This search covers 10 crystals that contain niobium. The target band gap is 3.8 eV, with a tolerance of 0.2 eV. One candidate at a time is calculated with GLLB-SC, using GPAW 26.7.0. The geometries come from an earlier relaxation with PBE, a separate method.

For every candidate, the mean atomic mass is known beforehand. The following table gives it.

| candidate | structure | mean atomic mass (u) |
|---|---|---|
| TaNbO5 | Pm | 50.55 |
| NbAlO4 | Imm2 | 30.65 |
| NbAlFe2 | Heusler | 57.89 |
| K6TaNbSe16 | C2 | 73.83 |
| LiNbO3 | R3c | 29.57 |
| Nb2O5 | C2/c | 37.97 |
| NaNbO3 | R3c | 32.78 |
| TaNbO5 | I4mm | 50.55 |
| TaNbO5 | P2/m | 50.55 |
| Nb2O5 | Pmm2 | 37.97 |

Earlier results for crystals that contain niobium show a pattern. Those with a higher mean atomic mass mostly have a smaller band gap. This guides our choice among them. The first candidate is K6TaNbSe16. Its band gap comes out at 1.4 eV. The result is too low. The search moves to a lower mean atomic mass. The next candidate is TaNbO5 (Pm), at 50.55 u. It yields 3.9 eV. This crystal meets the target within the tolerance. No further candidates are needed.